# The biaxial strain in the (001) plane at which Zr7C3N4 (C2/m) attains a chosen mean nearest-neighbour distance

Here the question is at which biaxial strain in the (001) plane the mean nearest-neighbour distance of Zr7C3N4 (C2/m) comes to 2.2805 Å (within 0.0020 Å). Calculations with MACE-MPA-0 in MACE provide the answer. Runs are available at -1.6, -0.8, 0, +0.8 and +1.6 % and at no other settings.

Our first calculation was done at 0 %. It yields 2.3060 Å. The value so far is too high. Since stretching a crystal usually moves its atoms apart, the next run moved to -0.8 %, which gave 2.2934 Å.

The linear estimate based on the last two runs is about -1.62 %. Running at -1.6 %, the nearest setting on offer, gives 2.2794 Å. This meets the target of 2.2805 Å within the tolerance, which concludes the search.